Question: at which strain along [001] under uniaxial stress does VInCd2O6 (C2/m) reach a uniaxial stress of −4.83 GPa, to within 0.50 GPa? The answer comes from PBEsol calculations run in VASP 6.6.1. Runs exist for -2, -1, +1 and +2 % and for no other settings.

At +1 %, the first result is 2.32 GPa. The value so far is too high. Since more stretching needs more tensile stress, the next setting to try is −1 %, which gives −2.28 GPa.

A linear estimate from the last two runs points to about −2.1 %. We use −2 %, the closest setting available, and get −4.57 GPa. That counts as a match for the target, and the search ends here after three runs.